Looking through films with (100) faces for the required minimum direct gap

The question is which of 12 films with (100) faces has a minimum direct gap of 3.82 eV, within 0.09 eV. I answer it by calculating the candidates one after another with HSE06 in the unnamed plane-wave code. Before choosing, I collected the mean nearest-neighbour distance of each candidate from earlier calculations, as shown in the following table.

```
candidate          crystal structure    film  mean nearest-neighbour distance (Å)
Ag2SnSeS2(100)                Cmc2_1  18.3 Å                                2.443
TeO2(100)                 P2_12_12_1   8.6 Å                                1.858
AlAgHg2S4(100)                 I-42m  14.4 Å                                2.338
Mg2InCuS4(100)                 I-42m  11.2 Å                                2.393
ScHfTaO6(100)                 P4_2nm   9.6 Å                                1.950
Sr2ZnCu2S2O2(100)             I4/mmm   7.9 Å                                2.238
Ca2PtO4(100)                    Pbam  11.4 Å                                2.083
CdSn4Se5(100)                   I4/m   9.3 Å                                2.733
Mg2SbN3(100)                  Cmc2_1   5.1 Å                                1.980
Mg2ZnSe2S(100)                Cmc2_1  12.3 Å                                2.437
LaBiTeO2(100)                   I4mm   4.0 Å                                2.335
Cd4HgTe4Se(100)                 Imm2   9.1 Å                                2.722
```

Earlier results for films with (100) faces indicate that the minimum direct gap tends to be smaller when the mean nearest-neighbour distance is larger, so I chose candidates with this in mind.

The first calculation, for Ca2PtO4(100), gives 1.71 eV. The value is too low. So the next pick is TeO2(100), whose mean nearest-neighbour distance is smaller, at 1.858 Å. It gives 3.79 eV. This is the crystal I was looking for, so the search ends after two runs.